### Search of crystals that contain sulfur for a wanted formation energy

A crystal with a formation energy of −1.9433 eV/atom, within 0.0700 eV/atom, was sought among 13 crystals that contain sulfur. The formation energy was calculated for one candidate after another with SevenNet-0 in SevenNet 0.13.0.

The mean atomic mass is already known for every candidate and is listed below:

| candidate | mean atomic mass (u) |
|---|---|
| Ge2SnS3 (P4/mmm) | 60.0 |
| NbS2F (Amm2) | 44.0 |
| Zn5Cd3Se3S5 (Cm) | 66.3 |
| AlGaW2S8 (Cm) | 60.1 |
| TaInS2 (P-6m2) | 90.0 |
| Mg4TeSeS2 (R3m) | 46.0 |
| TlNi2S2 (I4/mmm) | 77.2 |
| Zn3TeS2 (R3) | 64.6 |
| Ge2Sb2Te2Se2S (Cm) | 92.7 |
| Ba4Zr2Hf2S11O (I4/mmm) | 72.9 |
| TlCu2S2 (I4/mmm) | 79.1 |
| ScS (rock salt) | 38.5 |
| Hg6Te3SeS2 (P31m) | 144.1 |

Among crystals that contain sulfur, earlier results indicate that the formation energy is mostly higher where the mean atomic mass is higher. This served as a guide in the search.

A value of −0.3388 eV/atom was obtained for TlNi2S2, the first candidate.

To bring the result down, ScS was taken next, as its mean atomic mass of 38.5 u is lower. It gave −1.8872 eV/atom.

This lies within the tolerance, and the search was stopped after two runs, with this crystal as the result.